With PBE in the unnamed plane-wave code, 13 films with (11-20) faces that contain selenium are calculated one at a time until an ionisation energy within 0.06 eV of 4.91 eV is found. Earlier calculations give the following values of mean nearest-neighbour distance for the candidates.

| candidate | crystal structure | film | mean nearest-neighbour distance (Å) |
|---|---|---|---|
| ScSb3Te2Se(11-20) | R3m | 8.3 Å | 2.7760 |
| Mg2Hg2SeS3(11-20) | R3m | 6.3 Å | 2.4547 |
| ZnCdTeSe(11-20) | R3m | 6.6 Å | 2.5364 |
| Cd2TeSe(11-20) | P3m1 | 4.5 Å | 2.6500 |
| ZnCd3Te2Se2(11-20) | P3m1 | 11.1 Å | 2.6391 |
| CdHg2Te2Se(11-20) | P3m1 | 6.9 Å | 2.7410 |
| Cd5Te4Se(11-20) | R3m | 9.2 Å | 2.7606 |
| Mg2Zn8Se5S5(11-20) | – | 8 Å, Se at the surface | 2.3539 |
| MgZnSeS(11-20) | P3m1 | 6.0 Å | 2.3781 |
| SnPbSeS(11-20) | R3m | 6.4 Å | 2.6555 |
| Mg4TeSe3(11-20) | R3m | 10.8 Å | 2.5778 |
| Cd2Hg2Te3Se(11-20) | R3m | 11.6 Å | 2.7617 |
| BeCdTeSe(11-20) | P3m1 | 10.4 Å | 2.3673 |

The choice is guided by earlier results for films with (11-20) faces that contain selenium: in most of them, a larger mean nearest-neighbour distance is accompanied by a lower ionisation energy. The calculation of Cd2TeSe(11-20), as first candidate, yields 5.71 eV. This is too high, so a crystal with a larger mean nearest-neighbour distance is taken next: Cd2Hg2Te3Se(11-20), with 2.7617 Å. It gives 5.17 eV. Above target. Next: ScSb3Te2Se(11-20), larger mean nearest-neighbour distance (2.7760 Å). Result: 4.23 eV. After three runs, the search was stopped. The selection rule, applied to the data collected, places the required mean nearest-neighbour distance between 2.7617 Å and 2.7760 Å. No untried candidate lies within these bounds. Nearest result: Cd2Hg2Te3Se(11-20), with 5.17 eV.